## Finding the biaxial strain in the (001) plane at which WO3 (ReO3 type) reaches a target strain normal to the plane

Calculations with PBEsol in GPAW were used to determine the biaxial strain in the (001) plane at which WO3 (ReO3 type) attains a strain normal to the plane of 0.071 %, within 0.010 %. Only the settings -1, -0.5, +0.5 and +1 % are accessible in the present set of runs.

A first calculation at +0.5 % results in -0.071 %.

At this stage the result was too low. It is known that a crystal that is stretched in a plane usually gets thinner across it, so -0.5 % was chosen next, giving 0.072 %.

The result agrees with the target of 0.071 % within the tolerance, so the search stopped here.

Between the runs, interpolation places 0.071 % at about -0.493 %.